This entry records the search for the biaxial strain in the (001) plane at which the in-plane stress of Ti4NbN5 (I4/m) reaches 8.44 GPa, within 2.00 GPa. Each run is a PET-OMat-S calculation performed in UPET 0.3.1. Calculations are available only at the following settings: -3, -1.5, +1.5 and +3 %.

At −3 %, the initial calculation yields −22.38 GPa. So far the result is too low. It is known that more stretching needs more tensile stress. The search therefore moves to +1.5 %, which yields 8.20 GPa. This value meets the target of 8.44 GPa within the tolerance, which concludes the search.